Our aim is to tune the biaxial strain in the (001) plane until the band gap of SiO2 (rutile) equals 5.92 eV within 0.03 eV, with every step computed using r2SCAN in Quantum ESPRESSO 7.5. Before these calculations, the crystal structures had been relaxed with a different method, namely PBE. Runs can be made at -3.6, -2.4, -1.2 and 0 %, but not at values in between or beyond these.

At 0 %, the initial run gives a value of 5.71 eV. The first run already used a setting at one end of the available range, and its value came out too low. Only settings on one side of it are therefore left to try, so the search moves on to -1.2 %, which gives 5.91 eV. Since this is within the tolerance, no further runs are needed, and the search ends after two runs.